### Thickness of a film with (111) faces required for a target minimum direct gap in SrF2 (fluorite)

This section finds, by WC calculations in FLEUR, the thickness of a film with (111) faces at which the minimum direct gap of SrF2 (fluorite) comes within 0.005 eV of 6.617 eV. The calculations used structures previously relaxed with PBEsol. Calculations are available only at 6.6, 10, 13.3 and 16.6 Å.

An initial calculation at 10 Å gives 6.668 eV.

Too high, and with a single point the direction is undetermined. A second run at 6.6 Å yields 6.619 eV. This is within the tolerance of the target, and the search ends.